Among 12 crystals of two elements, a crystal with a band gap of 2.60 eV, within 0.20 eV, was sought. The band gap was calculated for one candidate at a time with LDA in GPAW 26.7.0 with local orbitals. The calculations used crystal structures that had been relaxed with r2SCAN+rVV10.

The candidates and their known values of mean atomic mass are given in the table below.

| candidate | structure | mean atomic mass (u) |
|---|---|---|
| GeS | Pnma | 52 |
| BN | P6_3/mmc | 12 |
| GeH | P-3m1 | 37 |
| BP | Fmm2 | 21 |
| MgC2 | rutile | 16 |
| SnSe | Pnma | 99 |
| GeSe | Pnma | 76 |
| CuO | Cmce | 40 |
| GeS | rock salt | 52 |
| CuO | P4/nmm | 40 |
| GeS | zinc blende | 52 |
| B2O3 | R-3c | 14 |

For crystals of two elements, earlier results indicate that the band gap tends to be smaller when the mean atomic mass is higher. This was used to select the next candidate.

The calculation for BN, taken first, yields 4.01 eV. Too high. Moving to a higher mean atomic mass, the next candidate is CuO (Cmce) (40 u), which yields 0.00 eV. From a straight line through the previous two results, the target corresponds to a mean atomic mass of about 22 u. BP, at 21 u, is nearest among those left. Its result is 0.16 eV. The result is too low. The next candidate, B2O3, has a lower mean atomic mass (14 u) and gives 4.25 eV. The linear estimate from the last two results is a mean atomic mass of about 17 u. The closest remaining candidate is MgC2, with 16 u, and it yields 2.62 eV. With this result within the tolerance, the search is complete. It required five runs.